Search over pressure for a chosen lattice parameter c of In2TeS (Ama2)

We want the pressure at which In2TeS (Ama2) has a lattice parameter c of 10.6161 Å, to within 0.0300 Å. To find it we run LDA in VASP 6.6.1 at several settings. Runs are possible only at 0, 2, 4 and 6 GPa.

We start at 0 GPa and get 11.2152 Å.

The current result is too high. It helps to recall that pressure usually shortens the lattice parameters. Following that, we moved to 2 GPa, with a result of 10.9667 Å.

From the last two runs, a straight line predicts the target at roughly 4.8 GPa. The nearest setting on offer is 4 GPa. It yields 10.7579 Å.

The linear estimate from the two latest results is about 5.4 GPa. At 6 GPa, the nearest available setting, the result is 10.6062 Å.

That is within the tolerance, so the search ends here.